I want the pressure at which the mean nearest-neighbour distance of Ge2SeS (R-3m) reaches 2.695 Å, within 0.001 Å. I calculate it with PBEsol in GPAW. I have no settings other than 0, 0.5, 1 and 2 GPa to work with.

I start at 0 GPa. It gives 2.702 Å. Current result: too high. Because pressure usually brings the atoms closer together, the next setting is 1 GPa. It gives 2.689 Å.

Drawing a straight line through the last two results, I expect the target at about 0.54 GPa. At 0.5 GPa, the nearest setting, the result is 2.695 Å. This is close enough to 2.695 Å. The search ends after three runs.

For reference, I list the runs above in chronological order.

```
pressure (GPa)  mean nearest-neighbour distance (Å)
0                                             2.702
1                                             2.689
0.5                                           2.695
```